Pressure needed for a chosen maximum zone-centre phonon frequency without LO shift in GaInN2 (P3m1)

The maximum zone-centre phonon frequency without LO shift of GaInN2 (P3m1) should come to 682.3 cm⁻¹, give or take 2.0 cm⁻¹. We vary the pressure and compute the maximum zone-centre phonon frequency without LO shift with PET-MAD-S 1.6 in UPET. Calculations exist for 0, 2, 4, 6 and 8 GPa and for no other settings.

We start at 0 GPa. The result is 659.0 cm⁻¹.

After a first run at the end of the range that came out too low, only one direction is left. 2 GPa gives 670.1 cm⁻¹.

A linear estimate from the last two runs points to about 4.2 GPa. We run the nearest setting, 4 GPa, and get 680.9 cm⁻¹.

The value is close enough. The search ends after three runs.